For Ag3AsSe3 (R3c), the task is to find the biaxial strain in the (0001) plane at which the minimum direct gap equals 0.66 eV to within 0.01 eV. The runs below are PBEsol calculations done in GPAW 26.7.0. Calculations are available at 0, +0.75, +1.5 and +2.25 % and at no other settings.

The first run, at 0 %, gives 0.89 eV. The first run was made at an extreme setting, and the result was above the target. This leaves settings on one side only. We therefore try +1.5 % next and obtain 0.81 eV. That step was in the right direction, but short of the target. A run further on, at +2.25 %, gives 0.66 eV. This meets the tolerance, and the search finishes.